The question in this section is which of 11 crystals of three elements has a transverse speed of sound of 1.3 km/s, to within 0.1 km/s. The transverse speed of sound was calculated one candidate at a time with MACE-MPA-0 in MACE 0.3.16.

Below is a table of the candidates with their mean atomic mass, which is already known.

<table>
<tr><th>candidate</th><th>structure</th><th>mean atomic mass (u)</th></tr>
<tr><td>Pd3PtSe8</td><td>R-3</td><td>96</td></tr>
<tr><td>Sc2PCl3</td><td>P4/mmm</td><td>38</td></tr>
<tr><td>Pd4Bi3Sb</td><td>P-6m2</td><td>147</td></tr>
<tr><td>Li6BiSb</td><td>P4/mmm</td><td>47</td></tr>
<tr><td>Nb2CrSi6</td><td>C222</td><td>45</td></tr>
<tr><td>TlCu7O4</td><td>C2/m</td><td>59</td></tr>
<tr><td>Co2NiPd</td><td>P-6m2</td><td>71</td></tr>
<tr><td>MnCuHg2</td><td>P4/mmm</td><td>130</td></tr>
<tr><td>GaIn2Sb3</td><td>I-4m2</td><td>111</td></tr>
<tr><td>Ti7IrSi8</td><td>Pm</td><td>47</td></tr>
<tr><td>TaCrN</td><td>P4/nmm</td><td>82</td></tr>
</table>

Among crystals of three elements, previous results show that the transverse speed of sound is mostly lower where the mean atomic mass is higher, so the choice was guided by the mean atomic mass.

I began with GaIn2Sb3, which gives 1.9 km/s.

Since the result is too high, I moved to MnCuHg2, whose mean atomic mass is higher at 130 u, and this gives 1.3 km/s.

The result is within the tolerance of the target, which means this is the crystal being looked for. The search took two runs.